The mean nearest-neighbour distance of PdPbBi (I4mm) was calculated with VASP at the PBE+D3(BJ) level for several values of the biaxial strain in the (001) plane, until a value of 2.952 Å was reached within 0.001 Å. No runs are possible at settings other than 0, +0.5, +1 and +1.5 %.

A first run at +1.5 % gave 2.958 Å.

The value obtained so far was too high. Since stretching a crystal usually moves its atoms apart, the search moved to +1 %, which gave 2.954 Å.

Since the previous change was insufficient though correct in direction, the next run was made further on, at +0.5 %, yielding 2.951 Å.

With this value, the target is reproduced within the tolerance, and the search was terminated.